The task is to find the pressure that brings the density of InP (zinc blende) to 5.09 g/cm³, within 0.02 g/cm³. Each run is a calculation with rSCAN in VASP. The allowed settings are 0, 2, 4 and 6 GPa, and no others.

The first run is at 0 GPa. It gives 4.72 g/cm³. The value so far is too low. We know that pressure raises the density. This tells us which side to search. The next setting is 4 GPa, and it gives 4.96 g/cm³. From the last two points, a straight line predicts the target at roughly 6.2 GPa. We choose 6 GPa, which is closest. The result is 5.08 g/cm³. The value matches the target within the tolerance. The search is complete after three runs.